Question: which of the 10 films with (001) faces reaches an ionisation energy of 6.68 eV, within 0.10 eV? It is answered by calculating one candidate at a time with r2SCAN in VASP. Given data: the mean nearest-neighbour distance of every candidate, taken from earlier calculations.

| candidate | crystal structure | film | mean nearest-neighbour distance (Å) |
|---|---|---|---|
| NaSbO2(001) | C2/c | 4.4 Å | 2.0193 |
| PbS(001) | rock salt | 8.9 Å | 2.8774 |
| CsI(001) | rock salt | 15.6 Å | 3.8671 |
| NaBF4(001) | Cmcm | 3.4 Å | 1.5624 |
| MgO(001) | rock salt | 12.5 Å | 2.0925 |
| Sb2O3(001) | Pccn | 8.1 Å | 1.9907 |
| TaFeO4(001) | P2_1/c | 5.1 Å | 1.8775 |
| HfO2(001) | Pnma | 9.8 Å | 2.0415 |
| LiScO2(001) | P4_12_12 | 6.6 Å | 1.9085 |
| Cs2Se(001) | Pnma | 21.4 Å | 3.5454 |

Earlier results for films with (001) faces show that those with a larger mean nearest-neighbour distance mostly have a lower ionisation energy. This guides the choice of the next candidate. The search begins with Cs2Se(001), which gives 2.89 eV. The result lies below the target, so LiScO2(001), whose mean nearest-neighbour distance is smaller at 1.9085 Å, is tried. It gives 5.20 eV. That is too low, so a crystal with a smaller mean nearest-neighbour distance comes next: NaBF4(001), with a mean nearest-neighbour distance of 1.5624 Å. It gives 9.62 eV. The straight line through the last two points meets the target at a mean nearest-neighbour distance near 1.7926 Å. The candidate closest to this is TaFeO4(001) (1.8775 Å): 6.65 eV. Match found. The search is complete after four runs.